## Target lattice parameter a for CdSn3O4 (Pmm2): search over pressure

For CdSn3O4 (Pmm2), the pressure giving a lattice parameter a of 3.65 Å within 0.01 Å is located by calculations with r2SCAN+D3(BJ) in VASP 6.6.1. Runs can be performed at 0, 1.5, 3, 4.5 and 6 GPa, and at no other setting.

The search starts at 0 GPa, with a result of 3.76 Å. It is known that pressure usually shortens the lattice parameters. As the value was too high, the search moved to 1.5 GPa, and the result was 3.73 Å. Linear estimation from the last two runs places the target near 5.5 GPa. The closest available setting, 6 GPa, gives 3.65 Å. The result agrees with the target of 3.65 Å within the tolerance, so no further runs were made.